The strain along [0001] under uniaxial stress that gives AlGa4InN6 (P3m1) a chosen mean nearest-neighbour distance

The task is to find a strain along [0001] under uniaxial stress for AlGa4InN6 (P3m1). At that strain along [0001] under uniaxial stress, the mean nearest-neighbour distance should be 1.938 Å, within 0.001 Å. Calculations with PBEsol in VASP answer this. The settings at which a calculation may be performed are restricted to -3, -2, -1 and 0 %.

Start at 0 %. The result is 1.945 Å. So far the result was too high. It is known that stretching a crystal usually moves its atoms apart. That pointed to −2 % as the next setting. The run gave 1.931 Å.

A straight line through the last two runs reaches the target at about −1.0 %. The nearest available setting is −1 %. It gives 1.937 Å. This result is within the tolerance. In total the search used three runs.